**Finding a match for a specified maximum zone-centre phonon frequency without LO shift among crystals of space group I4/mmm**

To find a crystal among 8 crystals of space group I4/mmm whose maximum zone-centre phonon frequency without LO shift equals 319.9 cm⁻¹ within 6.0 cm⁻¹, we calculated the maximum zone-centre phonon frequency without LO shift candidate by candidate using MACE-MPA-0 in MACE.

Values of the mean nearest-neighbour distance for all candidates are available from earlier calculations and are listed below.

\begin{tabular}{lr}
\hline
candidate & mean nearest-neighbour distance (Å) \\
\hline
Sc2Ga4FeGe2 & 2.5708 \\
La2As & 3.1352 \\
CuPt2 & 2.6761 \\
Ca4Bi2O & 2.7439 \\
NiAgSn & 2.6921 \\
TiVGe & 2.5886 \\
Sc2Al2As3N & 2.3413 \\
Ni2PdSi6 & 2.3797 \\
\hline
\end{tabular}

Among crystals of space group I4/mmm, earlier results indicate that a larger mean nearest-neighbour distance is mostly accompanied by a lower maximum zone-centre phonon frequency without LO shift. This relation was used to select the next candidate. We began with Sc2Al2As3N, for which the calculation yields 612.9 cm⁻¹. As the value lies above the target, the search continued with Ca4Bi2O, which has a larger mean nearest-neighbour distance of 2.7439 Å and gives 274.8 cm⁻¹. A straight line through the last two results puts the target at a mean nearest-neighbour distance of about 2.6902 Å. Of those left, NiAgSn comes nearest (2.6921 Å), and it gives 174.5 cm⁻¹. Contrary to the rule of thumb, the result for NiAgSn moved away from the target, indicating that the mean nearest-neighbour distance is not the sole factor, and the search continued with the remaining candidates. As the value lies below the target, the search continued with Ni2PdSi6, which has a smaller mean nearest-neighbour distance of 2.3797 Å and gives 321.3 cm⁻¹. This crystal is therefore the one sought, and the search ended after four runs.